# Searching sheets that contain antimony for a target electron affinity

We calculate the electron affinity of 11 sheets that contain antimony with r2SCAN+rVV10 in VASP 6.6.1, one candidate at a time, until one comes within 0.1 eV of 2.0 eV. The structures used here were relaxed beforehand with r2SCAN+D3(BJ).

From earlier calculations, the band gap of every candidate is already known:

| candidate | form | band gap (eV) |
|---|---|---|
| SbAsI6 | single layer | 2.27 |
| AgSbP2Se6 | 2 layers | 1.44 |
| SbAsO4 | single layer | 4.27 |
| Sb2Se3 | 2 layers | 0.48 |
| Bi3SbTe6 | single layer | 1.12 |
| Sb4Te5Se | single layer | 0.74 |
| SbPO4 | single layer | 5.00 |
| Ge3Sb2O9 | single layer | 4.69 |
| BiSb5Te9 | 2 layers | 0.63 |
| Sb6Te7Se2 | 2 layers | 0.60 |
| BiSb3Te2Se4 | single layer | 1.12 |

For sheets that contain antimony, earlier calculations suggest that as band gap rises, electron affinity tends to fall. The choice of the next candidate follows this trend.

To begin, we calculate Sb2Se3 and obtain 4.9 eV.

That is too high, so we move to a crystal with a larger band gap: SbPO4, at 5.00 eV. It gives 2.0 eV.

This is the crystal we were looking for, and the search ends here.